The aim was to find, among 12 crystals of space group I4_1/amd, a crystal with a density of 4.14 g/cm³ within 0.10 g/cm³. Calculations used PET-OMat-S+D3(BJ) in UPET, one candidate after another. The mean atomic mass of each candidate is known and given in the table.

| candidate | mean atomic mass (u) |
|---|---|
| LaAsO4 | 46.3 |
| HfSiO4 | 45.1 |
| LuVS4 | 59.0 |
| LuPO4 | 45.0 |
| YInN2 | 57.9 |
| ZnHgF4 | 57.0 |
| ZrSiO4 | 30.6 |
| Li3InN2 | 27.3 |
| YVO4 | 34.0 |
| Li3GaN2 | 19.8 |
| ZrO2 | 41.1 |
| SiO2 | 20.0 |

For crystals of space group I4_1/amd, earlier results show that the density is mostly higher where the mean atomic mass is higher. The search made use of this.

We began with LuVS4, which gives 4.35 g/cm³.

The result exceeds the target. ZnHgF4, with its lower mean atomic mass of 57.0 u, gives 7.45 g/cm³.

ZnHgF4 does not follow the rule of thumb, since its result lies further from the target. The mean atomic mass is not the only factor. To lower the result, we chose Li3InN2, whose mean atomic mass is lower (27.3 u). This gives 4.08 g/cm³.

This crystal meets the target of 4.14 g/cm³, and the search ends.